ScZnInO4 (R3m): density controlled by biaxial strain in the (11-20) plane

The density of ScZnInO4 (R3m) is to be brought to 5.363 g/cm³, within 0.006 g/cm³, by varying the biaxial strain in the (11-20) plane. Each run is a PBEsol calculation in VASP 6.6.1. The accessible settings are limited to 0, +0.75, +1.5 and +2.25 %.

Starting at 0 %, the result is 5.443 g/cm³. +1.5 % is chosen next, because the value is too high and stretching a crystal usually lowers its density. It gives 5.361 g/cm³. That is within the tolerance. The search stops here, after two runs. For exactly 5.363 g/cm³, interpolation between runs gives about +1.463 %.